**Formation energy across crystals that contain zirconium: a targeted search**

Aim: to find which of 10 crystals that contain zirconium has a formation energy of -1.519 eV/atom, within 0.100 eV/atom. The formation energy is calculated with r2SCAN in the unnamed plane-wave code, one candidate at a time.

Values of mean nearest-neighbour distance from earlier calculations are given for all candidates in the table below.

| candidate | mean nearest-neighbour distance (Å) |
|---|---|
| Zr2Hf4C5N (C2) | 2.31 |
| ZrHfNbVO8 (I-4) | 1.95 |
| Zr2Ta3NbN6 (P-6m2) | 2.21 |
| Zr3VRu3Si2 (P-62m) | 2.60 |
| ZrCoF6 (Fm-3m) | 2.01 |
| ZrSiGe4Sn2 (Pm) | 2.55 |
| Zr4C3O (Cmmm) | 2.32 |
| ZrHfSe4 (R-3m) | 2.67 |
| Zr2AlSb3 (P-4m2) | 2.91 |
| Ca3ZrAs2C (P-6m2) | 2.63 |

Earlier work on crystals that contain zirconium shows that a larger mean nearest-neighbour distance is mostly found together with a higher formation energy, and this is used to direct the search.

1. Zr2AlSb3 is calculated first, giving a formation energy of -0.652 eV/atom.
2. Above target. Next: Ca3ZrAs2C, smaller mean nearest-neighbour distance (2.63 Å). Result: -0.692 eV/atom.
3. The result exceeds the target. The next candidate therefore has a smaller mean nearest-neighbour distance: Zr4C3O (2.32 Å), which gives -1.577 eV/atom.

This crystal is therefore the one sought, and no further candidates are examined.